The question here is which pressure gives TaVO5 (Cmcm) a mean nearest-neighbour distance of 1.7901 Å, to within 0.0010 Å. Calculations with PET-OMAD-S, run in UPET, are used to answer it. Within this protocol, a run can be made at each of 0, 2, 4 and 6 GPa, and at no setting outside this list.

The first run, at 0 GPa, gives 1.8083 Å. The present result is too high, and pressure usually brings the atoms closer together. This points to 4 GPa as the next setting. There the value comes out at 1.7897 Å. The result lies close enough to the target of 1.7901 Å, and the search stops after two runs.